The question addressed here is what biaxial strain in its plane gives SnO (single layer) a film height of 2.334 Å, allowing a deviation of 0.005 Å. It is answered by calculations with PBE in Quantum ESPRESSO. The available settings are limited to -2, -1, 0, +1 and +2 %.

At -2 %, the initial calculation yields 2.405 Å. With the first run at the outermost setting and its value too high, only settings on the opposite side are left to consider. The next run, at 0 %, gives 2.356 Å.

According to a straight line through the last two values, the target should be met at roughly +0.9 %. The run at +1 %, the nearest setting available, gives 2.331 Å. As this lies within the tolerance around the target value, 2.334 Å, the search stops here after three runs.